For SiC (R3m), the biaxial strain in the (0001) plane giving a strain normal to the plane of −0.353 % within 0.040 % is located with MACE-MPA-0 calculations in MACE 0.3.16. The accessible settings are limited to -1.5, -0.75, +0.75 and +1.5 %.

We start at −0.75 %, which gives 0.179 %. The current value is too high, and a crystal that is stretched in a plane usually gets thinner across it. Accordingly, +0.75 % is tried next and yields −0.176 %. From a straight line through the last two results, the target lies at about +1.50 %. We run at +1.5 %, the nearest setting available, and obtain −0.349 %. The result matches the target of −0.353 % within tolerance, and no further runs are needed.